The question here is at which biaxial strain in the (0001) plane the effective hole mass of GaS (R-3m) reaches 0.399 mₑ, within 0.005 mₑ, and we answer it with PBE+D3(BJ) calculations in GPAW. What we have to work with is a fixed set of settings, namely -2.4, -1.2, 0, +1.2 and +2.4 %.

The first run is at 0 %, and it comes out at 0.375 mₑ. Too low, but one run alone doesn't show the direction, so we try +1.2 % next and get 0.344 mₑ. From the last two runs, a straight line suggests about -0.9 %. So -1.2 % is next, being the nearest we have, and it comes out at 0.400 mₑ. That is within the tolerance of the target, so the search stops here.

Here are all of those runs again, listed in the order we did them.

```
strain (%)	hole mass (mₑ)
0	0.375
1.2	0.344
-1.2	0.400
```